The work function of HfSnSeS3 (single layer) is to be brought to 6.182 eV, within 0.010 eV, by choosing the strain along a shortest lattice vector under uniaxial stress. Each run is a PBEsol calculation in VASP 6.6.1. Calculations can only be run at the following settings: -2, -1, 0 and +1 %.

At -2 % the result is 6.019 eV. Since the first run was already at an end of the range and came out too low, all remaining settings lie on one side. 0 % is next and gives 6.184 eV. This falls within the tolerance, which ends the search.